For TaO2F (P4/mmm), I'm looking for the strain along [110] under uniaxial stress that gives a transverse strain of 0.423 % ± 0.050 %, using PBEsol in GPAW 26.7.0. The settings we could run are -1.5, -0.75, +0.75 and +1.5 %. Nothing in between was computed.

The first calculation, at −0.75 %, gives 0.262 %. A crystal that is stretched in one direction usually shrinks across it. Given that the value is too low, −1.5 % is the sensible next setting, and it gives 0.525 %. The target of 0.423 % lies between the results for −1.5 % and −0.75 %, which are neighbouring settings, but neither result is within the tolerance. The closest is −1.5 %, with 0.525 %. A straight line between the two results reaches the target at about −1.21 %.